# Search among crystals that contain calcium for a specified effective hole mass

The question addressed here is which of 10 crystals that contain calcium reaches an effective hole mass of 0.85 mₑ, with a tolerance of 0.07 mₑ. It is answered by calculating the effective hole mass with PBE in CP2K, candidate by candidate. For each candidate, the band gap is available from earlier work and appears in the table below.

```
candidate    structure  band gap (eV)
Ca2TaBiO6         I4/m           2.68
CaPbF4          P4/mmm           4.43
CaHfSnPbO6        Pmm2           2.85
Sr3CaPtO6         R-3c           2.28
Ca2Zr2SO5       Pmn2_1           2.73
CaCl2           rutile           5.27
Ca2TaInO6       P4/mmm           1.24
Ca12As3PN4          Pm           0.98
Sr7CaHf8O24      Pm-3m           3.74
CaCu2O2       I4_1/amd           1.50
```

Previous results for crystals that contain calcium suggest that the effective hole mass is mostly larger when the band gap is larger, and the candidates are chosen accordingly.

The first candidate is Ca2TaBiO6, whose effective hole mass comes out as 0.52 mₑ.

Too low. The search turns to CaHfSnPbO6, whose band gap of 2.85 eV is larger, and finds 0.69 mₑ.

With the value too low, Sr7CaHf8O24 is chosen next for its larger band gap of 3.74 eV. The calculation returns 1.23 mₑ.

After three runs, the search is closed without a result. The rule used to select candidates, taken together with the values already computed, places the required band gap between 2.85 eV and 3.74 eV. No untried candidate lies in this range. Of the crystals examined, CaHfSnPbO6 came nearest, with 0.69 mₑ.